Calculations with PBE in SIESTA 5.4.2 are used to identify the biaxial strain in the (0001) plane that brings the in-plane stress of Re (hcp) to -19.8 GPa, within 2.0 GPa. For this purpose, computations are limited to the values -2.4, -1.2, +1.2 and +2.4 %.

The starting point is +2.4 %, which gives 15.0 GPa.

The result so far is too high. The relation that more stretching needs more tensile stress determines the side on which the search continues, and the calculation at +1.2 % yields 8.0 GPa.

A linear estimate based on the last two results places the target near -3.6 %. The run is therefore made at -2.4 %, the closest available setting, and yields -21.1 GPa.

The value falls within the accepted tolerance, which brings the search to an end after three runs.